The aim is to find, among 13 crystals of four elements, one with a mean nearest-neighbour distance of 2.541 Å, within a tolerance of 0.020 Å. The calculations use PET-OMat-S in UPET and are done one candidate at a time.

Each candidate's mean atomic mass is known in advance and appears in the table below.

```
candidate,structure,mean atomic mass (u)
FeCoCuPd,Pmmm,71.19
Na2Sb2TeSe3,Pm,81.75
ZrHfCu2Si4,P4mm,63.64
CoCuRhMo,I-4m2,80.33
Cd5TeSe2S2,I-4m2,91.17
AlGa2In3N6,Cm,49.58
Mn2InNi4Sb,R-3m,72.65
Li2Ga2Te3Se,Fmm2,76.89
TaCo3Ni3Mo,Pm,78.72
Al3GaAsP3,Amm2,39.81
Ti3WSi2Ge2,Pm,66.11
CaMgHfGe2,Cmmm,77.63
BiSbN2Cl2,Cmmm,71.61
```

We rely on a trend seen in earlier results for crystals of four elements. Those with a higher mean atomic mass mostly have a larger mean nearest-neighbour distance. The first candidate is Na2Sb2TeSe3, whose mean nearest-neighbour distance comes out at 2.935 Å. The result lies above the target, so the search moves to a lower mean atomic mass. ZrHfCu2Si4, at 63.64 u, gives 2.551 Å. This is the crystal we were looking for, and the search ends here.